## On the strain along [0001] under uniaxial stress needed for a given density in TaNbCN (R-3m)

The question here is the strain along [0001] under uniaxial stress at which TaNbCN (R-3m) attains a density of 11.14 g/cm³, within 0.01 g/cm³, and it is answered by calculations with r2SCAN in VASP. Runs could be performed at 0, +1.2, +2.4 and +3.6 % and at no other settings.

The search begins at 0 %, which gives 11.26 g/cm³.

Here the value was too high, and stretching a crystal usually lowers its density. The next setting chosen on that basis was +2.4 %, giving 11.14 g/cm³.

Since this is within the tolerance of the target value, the search was complete after two runs.